## Solution: choosing the pressure that gives TiTa2NbN4 (R3m) its wanted change in volume per atom

The task is to find the pressure at which TiTa2NbN4 (R3m) has a change in volume per atom of -1.2 %, within 0.1 %. The runs use r2SCAN in the unnamed plane-wave code. The setting must be one of 2, 4, 6 and 8 GPa, as no other runs are possible.

A first calculation at 8 GPa yields -2.3 %. Result of the first run: too low, at an extreme setting. That leaves the settings on one side only. Next: 6 GPa, which gives -1.8 %. Next comes 4 GPa, the available setting nearest to 3.6 GPa, where a straight line through the last two runs reaches the target. It gives -1.2 %. This is within the tolerance, so the search ends here.